Task: find the biaxial strain in the (001) plane at which PtW3 (Pm-3n) has a density of 18.32 g/cm³, give or take 0.05 g/cm³. Each run uses EAM in LAMMPS. Bear in mind that the runs are limited to -1, 0, +1 and +2 %.

We start at 0 %. The result is 18.71 g/cm³.

The result so far is too high. Physics gives a guide here: stretching a crystal usually lowers its density. Following it, we choose +2 % and obtain 18.22 g/cm³.

Somewhere between 0 % and +2 % the target is reached. The next run, at +1 %, gives 18.46 g/cm³.

No setting meets the target. The settings +1 % and +2 % are neighbours, and 18.32 g/cm³ falls between their results. Both miss the tolerance. The nearer is +2 %, with 18.22 g/cm³. Linear interpolation puts the target at roughly +1.6 %.